To find the thickness of a film with (110) faces that brings the surface energy of HfTiSi2Ge2 (F222) to 1.504 J/m², within a tolerance of 0.030 J/m², a sequence of PBE calculations was run with VASP 6.6.1. It should be kept in mind that the available settings are limited to 4.4, 6.5, 8.7 and 10.9 Å.

The opening run is made at 10.9 Å and returns 1.836 J/m². A value that is too high at the very end of the range leaves only the settings on one side to be tried, and the search accordingly moved to 6.5 Å, where the result was 1.498 J/m². As this result falls within the tolerance around the target of 1.504 J/m², the search stopped at this point.